The task is to find the biaxial strain in the (0001) plane that gives In2S3 (R-3m) a strain normal to the plane of 1.67 %. The result may differ from the target by 0.20 %. Each run uses PET-OMat-S+D3(BJ) in UPET. Runs can be carried out at -1.5, -0.75, +0.75 and +1.5 % and at no other settings.

We begin with a run at -0.75 %. This gives 0.76 %.

The last value was too low. It is known that a crystal that is stretched in a plane usually gets thinner across it. We therefore try -1.5 %. With this setting the result is 1.54 %. With 1.54 % at -1.5 %, the target is met. The search took two runs.